This page tracks a search among 12 crystals that contain cadmium. The goal is an effective electron mass of 0.282 mₑ, give or take 0.020 mₑ. Candidates are calculated one by one with PBEsol in GPAW 26.7.0. The band gap of every candidate is already known from earlier calculations. Here they are.

| candidate | structure | band gap (eV) |
|---|---|---|
| Ga2CdSiAs4 | I-42m | 0.34 |
| TiCdB2O6 | R-3 | 2.78 |
| Cd2SeS | P-4m2 | 0.69 |
| Zn2CdHgTe4 | I-4 | 0.52 |
| Mg4ZnCdO6 | P2/m | 2.42 |
| Cd2PbSe3 | Imm2 | 1.41 |
| Mg2Cd2SeS3 | P3m1 | 1.73 |
| Zn3Cd3Te5S | Cm | 0.60 |
| Zn3CdP8 | C222 | 0.79 |
| ZnCdH2F2 | Cmmm | 0.72 |
| AlCdSbS4 | I-4 | 0.83 |
| Cd7HgS8 | Cm | 0.85 |

For crystals that contain cadmium, earlier results link band gap and effective electron mass. A larger band gap usually means a larger effective electron mass. The choice follows that link.

1. First up is Ga2CdSiAs4, with an effective electron mass of 0.030 mₑ.
2. Too low. We move to a larger band gap and try Cd2SeS (0.69 eV). The result is 0.076 mₑ.
3. Drawing a straight line through the last two results gives a band gap of about 2.26 eV. We pick Mg4ZnCdO6, whose band gap of 2.42 eV is closest. It gives 0.289 mₑ.

This crystal matches the target within the tolerance. The search is done.